This memo records a search among 13 crystals of four elements for an elastic constant C11 of 71 GPa within 10 GPa, calculating one candidate at a time with MACE-MPA-0+D3(BJ) in MACE.

For each candidate, volume per atom is already available from earlier calculations:

```
candidate   structure  volume per atom (Å³)
LaScIn2O6       P-3m1                  14.4
HfZn2SnO6          R3                  11.6
Mg2SiGeN4         I-4                  11.2
YSc2Al2N5         R3m                  10.6
TiCd2SiO6       Fm-3m                  10.3
La2MnCdO6         R-3                  13.1
BaSrHf2O6       Fm-3m                  14.3
ZrHfSeS3         P3m1                  22.4
La2TiPbO6         R-3                  14.9
SrTi2PbO6       Fm-3m                  12.2
CaMgPI            R3m                  25.7
GaIn3Se2S2       P3m1                  27.2
ZrHfGe2O8         I-4                  10.5
```

The choice of candidate follows a trend seen in earlier results for crystals of four elements. There, a larger volume per atom mostly comes with a lower elastic constant C11. Candidate 1: La2TiPbO6. Result: 233 GPa. Since the value exceeds the target, ZrHfSeS3 is chosen next for its larger volume per atom of 22.4 Å³. Result: 141 GPa. The last value is too high. Moving to a larger volume per atom, the next candidate is CaMgPI, with 25.7 Å³. It gives 92 GPa. Joining the last two results by a straight line gives a volume per atom of roughly 27.1 Å³ for the target. The closest candidate left is GaIn3Se2S2, with 27.2 Å³. It gives 76 GPa. This crystal meets the target of 71 GPa within tolerance. The search ends after four runs.